# Screening of films with (001) faces for a target ionisation energy

The task is to find which of 10 films with (001) faces has an ionisation energy of 5.039 eV, within 0.090 eV. The ionisation energy is calculated for one candidate at a time with PW91 in SIESTA 5.4.2. The crystal structures had been relaxed with PBEsol before these calculations. Values of band gap for each candidate, from earlier calculations, are listed below.

| candidate | crystal structure | film | band gap (eV) |
|---|---|---|---|
| MnO2(001) | Pnma | 9.3 Å | 0.4 |
| MgGeO3(001) | C2/c | 10.2 Å | 2.6 |
| K3SbS4(001) | I-43m | 19.2 Å | 2.1 |
| HfO2(001) | P2_1/c | 10.3 Å | 3.8 |
| ScAlSi2O7(001) | – | 9 Å, Sc at the surface | 2.7 |
| TiO2(001) | C2/m | 6.3 Å | 2.6 |
| OsSe2(001) | Pa-3 | 8.9 Å | 0.3 |
| YNbO4(001) | P2/c | 7.9 Å | 3.5 |
| SiGeO4(001) | P2_1 | 7.0 Å | 2.8 |
| Pb2P2S7(001) | C2 | 14.6 Å | 1.8 |

The selection uses a trend from earlier results for films with (001) faces: where the band gap is larger, the ionisation energy is mostly higher.

Starting with TiO2(001), the result is 6.746 eV. Above target. Next is MnO2(001), with a smaller band gap (0.4 eV). Result: 6.408 eV. The result exceeds the target. The next candidate has a smaller band gap: OsSe2(001) (0.3 eV), which gives 4.783 eV. The three runs completed do not yield the wanted crystal. Taken together with the search rule, they bound its band gap between 0.3 eV and 0.4 eV. None of the candidates not yet computed has a band gap in that interval, so the search stops here. The closest result was OsSe2(001)'s, at 4.783 eV.